# Search among crystals that contain arsenic for a crystal with the wanted effective electron mass

Candidates come from a set of 13 crystals that contain arsenic, and PBEsol calculations in GPAW give the effective electron mass of each in turn until one reaches 0.089 mₑ, within 0.020 mₑ.

The table below collects the minimum direct gap of the candidates from earlier calculations.

```
candidate,structure,minimum direct gap (eV)
CsLu2AsC,P4mm,0.67
CaAsO3,Fm-3m,1.74
Al3InSbAs3,Ima2,0.61
AlCuAs2P2,C2,1.10
Ba2TaAsO6,Fm-3m,2.23
SrCaAsI,Pmm2,1.01
KZnAs,P-6m2,0.42
NaLaMg4As4,P2/m,0.83
Ca3AsN,Pm-3m,0.66
Al2GaBAs4,P-42m,0.94
Ga5InAs3P3,Pm,0.65
AlAsO4,I-4,4.44
BAs,wurtzite,2.15
```

Among crystals that contain arsenic, a larger minimum direct gap mostly goes with a larger effective electron mass, according to earlier results. The search uses this to choose among the candidates.

We start with NaLaMg4As4, which gives 0.366 mₑ. The result lies above the target. We move to a smaller minimum direct gap and take KZnAs (0.42 eV), which yields 0.048 mₑ. A linear estimate from the last two results points to a minimum direct gap near 0.47 eV. The closest remaining candidate is Al3InSbAs3, at 0.61 eV, and it yields 0.086 mₑ. This meets the target of 0.089 mₑ, and the search stops after three runs.